This search targets a density of 7.97 g/cm³ (within 0.03 g/cm³) for BiClO (P4/nmm), varying the pressure. All runs use PBE+D3(BJ) in VASP 6.6.1. Runs can be performed at 0, 2, 4 and 6 GPa, but not at any intermediate setting.

Our first run is at 0 GPa and gives 7.73 g/cm³. The value we have is too low, and pressure raises the density. This places the next run at 2 GPa, which returns 7.99 g/cm³. The result falls within the tolerance, and no further runs are needed.